This search looked for the pressure at which MoS2 (R3m) had a density of 5.21 g/cm³, within 0.01 g/cm³. All runs used PBE+D3(BJ) in GPAW. Runs could be carried out only at 0, 0.5, 1, 1.5 and 2 GPa.

Starting at 0 GPa, the calculation returned 5.16 g/cm³.

So far the value had been too low. It is established that pressure raises the density, so 0.5 GPa was chosen for the next run, and it gave 5.21 g/cm³.

The value fell within the tolerance around the target of 5.21 g/cm³, which ended the search.